We want the biaxial strain in the (001) plane at which the volume per atom of MnIr (P4/mmm) reaches 12.82 Å³, within 0.01 Å³, and we find it with PBEsol calculations in VASP. The runs are limited to 0, +0.5, +1 and +1.5 %, and nothing in between.

The first run, at 0 %, gives 12.67 Å³. Right now we are too low. Here the physics helps: stretching a crystal usually gives it more volume. That points us to +1 %, which gives 12.81 Å³. We are within the tolerance now, so we can stop. In total it takes two runs.